**Finding the pressure that sets the lattice parameter a of Mo (bcc)**

For Mo (bcc) we seek the pressure that brings its lattice parameter a to 3.139 Å, allowing a tolerance of 0.003 Å. The calculations are run with PBE in CP2K. The settings at which a run can be made are 0, 5, 10 and 15 GPa, and none besides.

At 10 GPa the calculation gives 3.122 Å. Our value is too low at this stage. Since pressure usually shortens the lattice parameters, the next setting to try is 5 GPa, and it gives 3.140 Å. So 5 GPa is the answer, since it gives 3.140 Å. This took two runs. If we interpolate between the calculated points, exactly 3.139 Å corresponds to about 5.28 GPa.